Matching an elastic constant C11 within crystals of space group P4_2/mmc

This search goes through 10 crystals of space group P4_2/mmc until one reaches an elastic constant C11 of 156 GPa within 20 GPa. Calculations use PBEsol in VASP 6.6.1, one candidate at a time. The table lists the volume per atom of each candidate, taken from earlier calculations.

| candidate | volume per atom (Å³) |
|---|---|
| ReW3 | 15.65 |
| CuO | 10.71 |
| PdS | 18.38 |
| CuS | 17.47 |
| NiS | 15.28 |
| PbS | 30.79 |
| PbO | 19.73 |
| PtS | 18.31 |
| CuSe | 20.52 |
| TaW3 | 16.39 |

In earlier results for crystals of space group P4_2/mmc, the elastic constant C11 is mostly lower where the volume per atom is larger. The search relies on this within these crystals. Starting with PtS, we obtain an elastic constant C11 of 211 GPa. Above the target, so the search turns to a larger volume per atom. PbO, at 19.73 Å³, yields 96 GPa. Joining the last two results by a straight line gives a volume per atom of about 18.99 Å³. PdS, with 18.38 Å³, is nearest among those left and yields 156 GPa. It is the crystal that was looked for, found after three runs.